### Finding the biaxial strain in the (001) plane at which W3Mo2 (C2/m) has the wanted density

At which biaxial strain in the (001) plane does W3Mo2 (C2/m) reach a density of 15.1 g/cm³, within 0.1 g/cm³? We settle this with PET-OMat-S calculations done in UPET 0.3.1. The setup allows runs at -1.6, -0.8, 0, +0.8 and +1.6 % only, and nothing in between.

The first run, at −1.6 %, gives 15.7 g/cm³. Our current value was too high. Physics helps here: stretching a crystal usually lowers its density. That fixes the side of the next setting, −0.8 %, and the run there gave 15.6 g/cm³. Since the last step did not go far enough, the next setting is 0 %, further in the same direction, with a result of 15.4 g/cm³. The direction was right, but the step was too short. At +0.8 %, further along, the result is 15.3 g/cm³. A straight line through the last two runs reaches the target at about +2.40 %. The nearest setting available is +1.6 %, and it gives 15.1 g/cm³. The value is within the tolerance, and we stopped the search at this point, after five runs in total.

All runs mentioned above appear in the table below, in the same order in which they were made.

<table>
<tr><th>strain (%)</th><th>density (g/cm³)</th></tr>
<tr><td>−1.6</td><td>15.7</td></tr>
<tr><td>−0.8</td><td>15.6</td></tr>
<tr><td>0</td><td>15.4</td></tr>
<tr><td>0.8</td><td>15.3</td></tr>
<tr><td>1.6</td><td>15.1</td></tr>
</table>